## Finding the pressure that gives Na3Y3Se5S (Cm) a chosen mean nearest-neighbour distance

The question is which pressure brings the mean nearest-neighbour distance of Na3Y3Se5S (Cm) to 2.7785 Å, within 0.0030 Å. Runs with PBEsol in the unnamed code are used to find it. The search is restricted to 0, 1, 2 and 4 GPa, since runs are possible at these settings alone.

A first calculation is made at 0 GPa. It yields 2.8353 Å. The last result was too high. The correction follows from the fact that pressure usually brings the atoms closer together. The next run was made at 2 GPa. This gave 2.8043 Å. The last two runs suggest, by a linear estimate, a setting of about 3.7 GPa. The closest available one is 4 GPa. It gives 2.7775 Å. With this result, the target of 2.7785 Å is met within the tolerance. The search is complete.